Finding the share of Te replaced by S at which CdTe (zinc blende) reaches a target lattice parameter a

For CdTe (zinc blende), the aim is to find the share of Te replaced by S at which the lattice parameter a comes to 6.62 Å, within 0.03 Å, using PET-OMat-S calculations in UPET. Only the settings 0, 25, 50, 75 and 100 % were available for the runs.

First, 50 % is tried, giving 6.28 Å. One run does not reveal in which direction a higher value lies, so a second run is made at 0 %. The result is 6.63 Å. With this value inside the tolerance, the search is complete after two runs.